At which pressure does FeCo2Ni3 (C2/m) reach a maximum atomic spin moment of 2.514 μB, to within 0.008 μB? This is settled by LDA calculations run in VASP 6.6.1. No relaxation was part of these runs. The structures had already been relaxed with PBEsol. Available settings for the runs: 0, 5, 10 and 20 GPa, and no others.

The search starts at 10 GPa, which gives 2.449 μB. The value lies below the target. Since one run cannot tell which direction helps, a second is made at 0 GPa, with 2.528 μB. Between 0 GPa and 10 GPa the value must cross the target. A run at 5 GPa, in that interval, gives 2.489 μB. Search ends without a match. The target of 2.514 μB lies between the results for 0 GPa and 5 GPa, which are neighbouring settings, but neither is within tolerance. Closest is 0 GPa at 2.528 μB. A straight line between the two results reaches the target at about 1.8 GPa.